Using PBE in VASP, we calculate the band gap of 14 crystals of space group Cm one by one until a value of 1.180 eV, within 0.100 eV, is found. Earlier calculations provide the formation energy of every candidate. These values are collected in the following table.

| candidate | formation energy (eV/atom) |
|---|---|
| TiTa5C2N4 | −0.9024 |
| In4BP5 | −0.0946 |
| Rb6AlGaO6 | −1.7262 |
| ZnSn2O3 | −1.2227 |
| ZrHfTiPb3O9 | −2.4647 |
| Ti2Si2SN4O | −1.3672 |
| Mg5Cd5Se8S2 | −0.9467 |
| KNaAg2Se2 | −0.6267 |
| In4AuSb5 | −0.0500 |
| Si4Ge2SnC3 | 0.2720 |
| TiWSnTe6 | −0.2370 |
| CrWP4 | −0.3909 |
| Zn2Cd2HgSeS4 | −0.5739 |
| Al3GaB2AsP5 | −0.3113 |

Among crystals of space group Cm, a higher formation energy mostly goes with a smaller band gap, as earlier results show. This tells us which candidates to try first. Starting with Ti2Si2SN4O, we obtain a band gap of 1.968 eV. We are above the target, so a crystal with a higher formation energy comes next. For KNaAg2Se2, with −0.6267 eV/atom, the value is 0.468 eV. From a straight line through the two latest results, the target should be near a formation energy of −0.9782 eV/atom. The nearest candidate left is Mg5Cd5Se8S2, at −0.9467 eV/atom, with a result of 1.235 eV. With this value inside the tolerance, the search is complete after three runs, and this crystal is the one sought.